This section describes a search for the strain along a shortest lattice vector under uniaxial stress at which the calculated minimum direct gap of Bi5SbTe8Se (single layer) equals 0.989 eV within 0.006 eV. All runs used LDA as implemented in CP2K. Structural relaxation had been carried out with PBEsol before the present calculations. Runs are available at -0.75, 0, +0.75 and +1.5 % and at no other settings.

The first run, at 0 %, gives 1.079 eV. Since the first value is above the target and its dependence on the setting is not yet known, a second run at -0.75 % was made. The result is 1.105 eV.

This moves away from the target. Going in the opposite direction to +0.75 % yields 1.035 eV. A straight line through the last two runs reaches the target at about +1.74 %. The nearest available setting is +1.5 %, which gives 0.987 eV. As this falls within the tolerance, the search stops, having taken four runs in total.

A full record of the runs, in the order in which they were made, is given below.

| strain (%) | minimum direct gap (eV) |
|---|---|
| 0 | 1.079 |
| -0.75 | 1.105 |
| 0.75 | 1.035 |
| 1.5 | 0.987 |